Finding the share of Pd replaced by Pt that gives Pd2SiGe (Cm) the wanted density

The aim here is to find the share of Pd replaced by Pt at which Pd2SiGe (Cm) has a density of 8.24 g/cm³, within 0.20 g/cm³. The calculations use MACE-MPA-0 in MACE 0.3.16. Runs exist for 0, 25, 50, 87.5 and 100 % and for no other settings.

A first calculation at 87.5 % comes out at 12.22 g/cm³. That is too high, and one run doesn't show which way to go, so a second run follows at 25 %. It gives 9.48 g/cm³.

Still short of the target, though moving the right way. Going on to 0 % gives 8.37 g/cm³. It is within the tolerance, so the search is done after three runs.